We searched for the pressure that brought the density of states near the Fermi level of TaBrN (Cmmm) to 0.36 states/eV per atom, within 0.01 states/eV per atom, using PBE calculations in Quantum ESPRESSO 7.5. Calculations were possible only at 0, 4, 8 and 16 GPa, so the search was restricted to these settings.

At 0 GPa, the first calculation gave 0.45 states/eV per atom.

The opening run sat at one end of the range of settings, and its result was too high. That left settings on one side only, and the run at 4 GPa that followed gave 0.41 states/eV per atom.

The last two runs, joined by a straight line, pointed to about 9.0 GPa. The next run was therefore made at 8 GPa, the nearest available setting, and gave 0.38 states/eV per atom.

That moved toward the target without reaching it, and we continued to 16 GPa, which gave 0.36 states/eV per atom.

With this result inside the tolerance, the search was complete after four runs.